Selecting one of the crystals of space group P4mm by its bulk modulus

Our task is to find, among 10 crystals of space group P4mm, a crystal whose bulk modulus equals 189.58 GPa within 7.00 GPa. Calculations with PET-OMat-S in UPET are carried out for one candidate at a time. Earlier work has established the volume per atom of all candidates. The values are as follows.

```
candidate   volume per atom (Å³)
Co3Au5                     15.43
LaSmSb2Te2                 30.43
NbCuRhRu                   14.59
Y3Ti3Al2C2                 18.77
ZrTaNb2N4                  11.24
Nb2CuRu                    15.72
TaCr2WN2                   11.00
CoNi2IrSi8                 13.72
CoNiPdPt                   13.30
CoNi4Pd2Pt                 12.64
```

The choice is guided by a tendency seen in earlier results for crystals of space group P4mm: a larger volume per atom mostly goes with a lower bulk modulus.

1. For CoNiPdPt, the first candidate, the bulk modulus is found to be 170.39 GPa.
2. Since the value is too low, the next candidate should have a smaller volume per atom. We choose CoNi4Pd2Pt (12.64 Å³), which gives 184.41 GPa.

The value is within the tolerance of the target, and this crystal is the one sought.